We want to find the biaxial strain in the (001) plane at which ZrHfTeSeS2 (Pm) has a volume per atom of 23.80 Å³, with a tolerance of 0.04 Å³. To do this, we run CHGNet 0.3.0+D3(BJ) calculations in the chgnet package at several settings. Only a fixed set of settings is available for the runs, namely -3.6, -2.4, -1.2 and 0 %.

We begin at -1.2 % and obtain 24.01 Å³.

The result so far is too high. Since stretching a crystal usually gives it more volume, the next setting should lie on the side that corrects this, so we ran -2.4 %, which gave 23.79 Å³.

That is close enough to the target of 23.80 Å³, and no further runs were needed. In total the search took two runs.

An interpolation between the runs suggests that about -2.35 % would give exactly 23.80 Å³.